CuAg5Sn2 (Pmm2): adjusting strain along [010] under uniaxial stress to reach a required transverse strain

Problem: determine the strain along [010] under uniaxial stress that gives CuAg5Sn2 (Pmm2) a transverse strain of −0.167 % ± 0.040 %. Method: PW91, as run in SIESTA 5.4.2. Only the settings -1, -0.5, +0.5 and +1 % can be computed.

Starting at +1 %, the calculation gives −0.371 %.

So far the value is too low. It is known that a crystal that is stretched in one direction usually shrinks across it. The search therefore moves to −0.5 %, with the result 0.196 %.

A straight line through the last two runs reaches the target at about +0.46 %. The nearest available setting is +0.5 %, which gives −0.187 %.

The target is reached within the tolerance after three runs, and the search ends here.